The task is to find, among 17 crystals that contain lutetium, a crystal whose band gap is 4.29 eV within 0.20 eV. The calculations use PBE in CP2K. They are done one candidate at a time. The crystal structures were relaxed beforehand with PBEsol.

The mean atomic mass is available for all candidates:

| candidate | structure | mean atomic mass (u) |
|---|---|---|
| Lu2Zr2O7 | Fd-3m | 58.6 |
| Lu2ScAlO6 | R-3 | 51.8 |
| Lu2YAlO6 | R32 | 56.2 |
| Lu2Al8Co | P4/mmm | 56.8 |
| LuWAs3 | R-3c | 116.7 |
| Lu2Ti2O7 | Fd-3m | 50.7 |
| La2LuYO6 | Pm | 63.8 |
| LuGaO3 | C2/m | 58.5 |
| LuNi2GeB2 | I4/mmm | 64.4 |
| LuScSi2O7 | C2 | 35.3 |
| LuScAl2O6 | I-42m | 37.0 |
| Lu2AsPO8 | I-4m2 | 48.7 |
| LuZrPt4 | F-43m | 174.4 |
| LuYP2O8 | I-4m2 | 37.8 |
| LuScO3 | R-3c | 53.6 |
| LuGa2InO6 | P-3m1 | 52.5 |
| LuAl2BiO6 | P4/mmm | 53.4 |

Earlier results for crystals that contain lutetium show a trend. Those with a higher mean atomic mass mostly have a smaller band gap. We use this to guide the choice.

The first candidate is Lu2Zr2O7. Its band gap comes out as 2.29 eV. The last result is too low. So the next candidate has a lower mean atomic mass: LuScSi2O7, at 35.3 u. It gives 4.76 eV. The linear estimate from the last two results is a mean atomic mass of about 39.7 u. Among the remaining candidates, LuYP2O8 is nearest, with 37.8 u. The result is 6.07 eV. LuYP2O8 did not behave as the rule of thumb predicts. Its result is further from the target. The mean atomic mass is only part of the picture. We are above the target. We pick a crystal with a higher mean atomic mass. That is Lu2Al8Co, with 56.8 u, and it gives 0.00 eV. Drawing a straight line through the last two results gives about 43.4 u for the mean atomic mass. Of those left, Lu2AsPO8 (48.7 u) is nearest: 4.24 eV. This is the crystal we wanted. No further candidates are needed.